Finding the biaxial strain in the (100) plane that gives Sr2ZrSnO6 (I4/m) the wanted volume per atom

At what biaxial strain in the (100) plane does the volume per atom of Sr2ZrSnO6 (I4/m) come to 13.611 Å³, within 0.020 Å³? This is settled by calculations with LAMMPS using rigid-ion Morse. It should be kept in mind that the available settings are limited to -0.75, 0, +0.75 and +1.5 %.

Starting at +0.75 %, one obtains 13.877 Å³. The result so far was too high, and since stretching a crystal usually gives it more volume, the next run used 0 %, which gave 13.749 Å³. A straight line through the last two runs reaches the target at about -0.81 %, and the nearest available setting, -0.75 %, gives 13.623 Å³. This lies within the tolerance, and the search ended there.